# Thickness of a film with (110) faces as a control on the ionisation energy of BN (zinc blende)

We want the ionisation energy of BN (zinc blende) at 7.568 eV, within 0.006 eV. Calculations with HSE06@PBE in GPAW tell us which thickness of a film with (110) faces achieves this. Before these calculations, we relax the crystal structures with r2SCAN. We restrict the search to 3.8, 7.6, 11.5 and 15.3 Å, since these are the only settings at which a run is possible.

We begin at 15.3 Å, which gives 7.583 eV.

Our first choice is the setting at one end of the range, and the result is too high. Only one side is left to search. We continue with 7.6 Å, which gives 7.490 eV.

The results at 7.6 Å and 15.3 Å enclose the target. A run at 11.5 Å, between them, gives 7.568 eV.

This result meets the target within the tolerance, and the search ends.

Here are all the runs from this section, in the order we carried them out.

```
thickness (Å)	ionisation energy (eV)
15.3	7.583
7.6	7.490
11.5	7.568
```